Using UPET 0.3.1 with PET-MAD-S 1.6+D3(BJ), candidates from 12 sheets that contain tin are calculated one by one until one has an in-plane Young's modulus of 130.74 N/m within 0.80 N/m. Each candidate's mean nearest-neighbour distance, known from earlier calculations, is shown in the table.

| candidate | mean nearest-neighbour distance (Å) |
|---|---|
| PtSnTe4 | 2.7391 |
| SnSe2 | 2.7118 |
| SnBrN | 2.3149 |
| ZrSn2S6 | 2.5738 |
| ZrHfSnS6 | 2.5562 |
| Sn4SeS7 | 2.5792 |
| PtSnSe4 | 2.5541 |
| SiSn3Se4S4 | 2.4978 |
| SnS2 | 2.5722 |
| PtSnS4 | 2.4282 |
| SiSnSe2S2 | 2.4392 |
| Si3SnSe4S4 | 2.4122 |

Guiding the choice is a trend from earlier results for sheets that contain tin: those with a larger mean nearest-neighbour distance mostly have a lower in-plane Young's modulus. Starting with SiSn3Se4S4 gives 66.65 N/m. Too low. Turning to a smaller mean nearest-neighbour distance, the next candidate is SnBrN (2.3149 Å), which gives 131.10 N/m. This crystal is the one sought, matching 130.74 N/m. The search ends after two runs.